This study searches 10 crystals that contain hydrogen for a volume per atom of 22.4 Å³ within 0.6 Å³. Each candidate is evaluated in turn with PBE as implemented in VASP 6.6.1.

Known values of the mean atomic mass for all candidates are summarised as follows.

| candidate | mean atomic mass (u) |
|---|---|
| TiH5 (Pmmm) | 8.8 |
| RbH3 (Cmmm) | 22.1 |
| HfBiH2 (P-6m2) | 97.4 |
| In3H (Cu3Au type) | 86.4 |
| Ta2H3 (C2/m) | 73.0 |
| Mo2H3 (P-3m1) | 39.0 |
| KH2Cl3 (P6/mmm) | 24.6 |
| LiBH4 (P4/mmm) | 3.6 |
| Ba2H (I4/mmm) | 91.9 |
| CuH2 (CdI2 type) | 21.9 |

Among crystals that contain hydrogen, previous calculations show that a higher mean atomic mass generally accompanies a larger volume per atom. The selection is informed by this correlation. Ta2H3 is calculated first and gives 8.7 Å³. Since the result lies below the target, the next candidate should have a higher mean atomic mass. The choice is Ba2H (91.9 u), giving 36.0 Å³. A straight line through the last two results places the target at a mean atomic mass of about 82.5 u. Of the remaining candidates, In3H (86.4 u) comes closest and gives 22.8 Å³. This crystal thus satisfies the target, and the search ends after three runs in total.